Lattice parameter c of NbVS4 (Cmmm) as a function of pressure

This section determines the pressure at which the lattice parameter c of NbVS4 (Cmmm) reaches 3.143 Å, within 0.007 Å, using LDA calculations in SIESTA 5.4.2. Runs can be carried out at 0, 2, 4 and 8 GPa, and at no other setting.

At 0 GPa, the initial run gives 3.201 Å. The value obtained so far is too high. Since pressure usually shortens the lattice parameters, the next run uses 4 GPa, which gives 3.163 Å.

A linear estimate from the last two results places the target near 6.1 GPa. The closest setting available, 8 GPa, yields 3.129 Å. The search ends without a setting that satisfies the tolerance. The results for 4 GPa and 8 GPa, adjacent among the available settings, bracket the target of 3.143 Å without falling within the tolerance of it. The closest result is 3.129 Å, obtained with 8 GPa. A straight line between the two results meets the target near 6.4 GPa.